Adjusting the pressure to set the change in volume per atom of C (P6_3/mmc)

For C (P6_3/mmc), we search for the pressure that brings the change in volume per atom to −0.9 % within 0.1 %. Each run is an LCBOP calculation in LAMMPS. Only the settings 2, 4, 6 and 8 GPa can be computed, and the search is restricted to these values.

Our starting point is 6 GPa, which gives −1.3 %. Too low so far. We need a second point to see the trend, and a run at 2 GPa gives −0.5 %. The last two points, joined by a straight line, suggest about 4.0 GPa. We take the nearest available setting, 4 GPa, which gives −0.9 %. Since this is within the tolerance, we stop here.